Log: mean nearest-neighbour distance of Sr2TiSnO6 (Fm-3m) as a function of biaxial strain in the (001) plane

Target for Sr2TiSnO6 (Fm-3m): a mean nearest-neighbour distance of 2.142 Å, within 0.002 Å. I change the biaxial strain in the (001) plane and calculate each setting with PET-MAD-S 1.6 in UPET. My runs have to be done at one of -2, -1, 0, +1 and +2 %.

First setting tried: +1 %. Result: 2.136 Å. So far the result is too low. I know that stretching a crystal usually moves its atoms apart, so the next setting to try was +2 %. It gave 2.141 Å. Close enough to 2.142 Å. Search done.